To identify which of 11 crystals of space group P4/mmm that contain palladium had a maximum atomic spin moment of 0.74 μB within 0.08 μB, the candidates were calculated individually with PBE in VASP. Values of the density of states near the Fermi level for each candidate were available from earlier calculations and are listed in the following table.

```
candidate   DOS within 0.2 eV of the Fermi level (states/eV per atom)
Ni3Pd                                                            1.73
CoNiPd2                                                          1.54
FeAuPd6                                                          0.98
MnFe2Pd3                                                         0.73
CoNi6Pd                                                          1.44
Co2PdPt                                                          1.20
Fe2PdRh                                                          1.06
Fe2Co2NiPd                                                       0.89
CoPd                                                             1.26
Fe3Co2Pd                                                         0.70
Mn2PdIr                                                          0.73
```

In earlier results for crystals of space group P4/mmm that contain palladium, crystals whose density of states near the Fermi level was higher mostly had a smaller maximum atomic spin moment. Candidates were chosen with this in mind.

Starting with FeAuPd6, the calculation gave 3.29 μB. The value lay above the target, so the search moved to a higher density of states near the Fermi level. For Ni3Pd, with 1.73 states/eV per atom, the calculation gave 0.72 μB. At 0.72 μB, the result for Ni3Pd met the target of 0.74 μB. In total, two runs had been made.